# Candidate selection for a required transverse speed of sound among crystals of space group Cm that contain carbon

This memo sets out a search among 14 crystals of space group Cm that contain carbon for a transverse speed of sound of 3.862 km/s within 0.100 km/s, calculating one candidate at a time with PET-OMAD-S in UPET. Earlier calculations give the following values of mean nearest-neighbour distance for the candidates.

| candidate | mean nearest-neighbour distance (Å) |
|---|---|
| TaNbC2 | 2.2078 |
| Si4GeSnC6 | 1.9079 |
| Ti2Ta4WC7 | 2.1616 |
| Si8SnC3 | 1.9393 |
| Si8Sn3C | 2.2252 |
| HfTa6NbC4 | 2.1847 |
| Si9GeSnC | 2.2337 |
| Si9C | 2.1744 |
| NbSi3Ge2C2 | 2.0412 |
| Sn9C | 2.5792 |
| HfSi5Ge5C | 2.2423 |
| Ta3NbCN3 | 2.0164 |
| Ge7Sn3C2 | 2.2799 |
| V2W2B3C | 2.0285 |

Among crystals of space group Cm that contain carbon, a larger mean nearest-neighbour distance has generally gone with a lower transverse speed of sound in earlier results, and the search is steered accordingly.

The first candidate is V2W2B3C, with a transverse speed of sound of 4.149 km/s.

Being too high, this points towards a larger mean nearest-neighbour distance. The candidate NbSi3Ge2C2, with a mean nearest-neighbour distance of 2.0412 Å, gives 3.857 km/s.

That identifies the crystal sought. The search is complete after two runs.